Which of the sheets that contain gallium has the wanted band gap?

We look for a crystal with a band gap of 2.023 eV, within 0.080 eV. There are 8 sheets that contain gallium to choose from. Each candidate is calculated on its own, with r2SCAN+D3(BJ) in VASP. Here is the mean nearest-neighbour distance for each candidate, taken from earlier calculations.

| candidate | form | mean nearest-neighbour distance (Å) |
|---|---|---|
| Ga2TeSe | parallel, Te over Ga | 2.4963 |
| GaSb3Te2SeS3 | 2 layers | 2.6229 |
| GaInSeS | parallel, Se over S | 2.4901 |
| GaInSe2 | parallel, Se over Se | 2.5548 |
| GaTlTeSe | 3 layers | 2.6585 |
| Ga4In2Se3S3 | 2 layers | 2.4065 |
| GaInS2 | parallel, S over S | 2.4284 |
| GaSb | turned 180°, Sb over Ga | 2.7516 |

This rule holds for sheets that contain gallium in earlier results: if the mean nearest-neighbour distance is larger, the band gap is mostly smaller. It guides the search. The search begins with GaInSeS, which gives 1.759 eV. The result is too low. Next comes a crystal with a smaller mean nearest-neighbour distance. We take GaInS2 (2.4284 Å) and get 1.993 eV. This is the crystal we were looking for.